To find which of 13 crystals that contain molybdenum reaches a density of 5.05 g/cm³ within 0.20 g/cm³, calculations with PET-OMat-S in UPET 0.3.1 are made candidate by candidate. The table below lists the mean atomic mass, already known, for each candidate.

| candidate | structure | mean atomic mass (u) |
|---|---|---|
| VMo2N3 | Pmn2_1 | 47.5 |
| W3MoO12 | Pmm2 | 52.5 |
| MnMoN | I-4m2 | 55.0 |
| CaHfMoO6 | P312 | 45.6 |
| TiCoMo | Ima2 | 67.6 |
| ZrWMoC2 | R3m | 79.0 |
| WMoN2 | P6_3/mmc | 77.0 |
| Sr2MgMoO6 | Fm-3m | 39.1 |
| CoRhMo6 | Pm-3 | 92.2 |
| Al5AgWMo | P4/mmm | 65.3 |
| HfTi2MoSi4 | Pmm2 | 60.3 |
| Al10WMo | P312 | 45.8 |
| GaMo3 | Cmmm | 89.4 |

Among crystals that contain molybdenum, a higher mean atomic mass has mostly gone with a higher density in earlier results, and this guides the search.

The search starts with CaHfMoO6, which gives 5.54 g/cm³.

Since the result is too high, the next candidate has a lower mean atomic mass. This is Sr2MgMoO6, at 39.1 u, and it gives 5.12 g/cm³.

Since this is within the tolerance of the target value, this crystal is the one that was looked for, found after two runs.